Which of 9 crystals of space group R3m that contain oxygen has a Debye temperature of 293.09 K, within 5.00 K? We calculated the Debye temperature with SevenNet-0 in SevenNet 0.13.0, one candidate at a time. For all candidates, the mean atomic mass is known in advance, as listed below.

```
candidate  mean atomic mass (u)
ScZn3InO6                 41.08
ZrHfSn2O6                 60.31
CaTiO2F2                  26.32
MgZn4O5                   36.58
ZrHfGe2O6                 51.10
ZrHfPb2O6                 78.01
SrCaPt3O8                 64.69
BaCaPt3O8                 68.51
CuSbSO                    58.34
```

For crystals of space group R3m that contain oxygen, earlier results indicate that the Debye temperature is mostly lower where the mean atomic mass is higher. The search made use of this relation.

The first candidate, SrCaPt3O8, gives a Debye temperature of 313.57 K. With the value above the target, the search moved to BaCaPt3O8, a crystal with a higher mean atomic mass (68.51 u), which gives 292.76 K. As this value matches the target within the tolerance, the search ends with this crystal, after two runs in total.